**Reaching a target electron affinity in AlN (zinc blende) through the thickness of a film with (110) faces**

Runs with PBEsol in Quantum ESPRESSO were used to locate the thickness of a film with (110) faces at which the electron affinity of AlN (zinc blende) equals 3.21 eV to within 0.01 eV. Calculations can only be done at 6.2, 7.7, 9.3 and 10.8 Å.

A first calculation at 10.8 Å returns 3.06 eV. The opening run was at the limit of the settings and gave too low a value. All other settings are therefore on the same side, and 9.3 Å came next. It returned 3.11 eV.

The last step went the right way but not far enough, so the next run is at 6.2 Å, further along. It gives 3.30 eV. The results at 6.2 Å and 9.3 Å fall on either side of the target, so 7.7 Å was chosen between them. It gives 3.20 eV. That is within the tolerance, so the search stops here.